MgZnO2 (P3m1): finding the pressure that gives the wanted lattice parameter c

We calculate the lattice parameter c of MgZnO2 (P3m1) with PBEsol in VASP 6.6.1 at several values of the pressure, and stop when it reaches 5.13 Å within 0.01 Å. We restrict the search to 0, 2.5, 5 and 10 GPa, since the setup allows runs at these settings only.

We begin with a run at 2.5 GPa, which gives 5.09 Å.

The result so far is too low. Since pressure usually shortens the lattice parameters, the search moves to 0 GPa, which gives 5.13 Å. The result matches 5.13 Å within the tolerance, and the search stops after two runs.